## Following the lattice parameter c of Pt2Si (I4/mmm) as the pressure changes, up to the target value

Here the task is to find which pressure gives Pt2Si (I4/mmm) a lattice parameter c of 5.868 Å, within 0.004 Å, and LDA calculations in Quantum ESPRESSO do the work. Keep in mind, though, that runs are possible at 0, 2.5, 5 and 7.5 GPa and nowhere in between.

Our opening run at 0 GPa yields 5.897 Å. The value so far is too high, and since pressure usually shortens the lattice parameters, the next setting to try is 2.5 GPa, which gives 5.868 Å. This lands close enough to 5.868 Å, so we are done after two runs.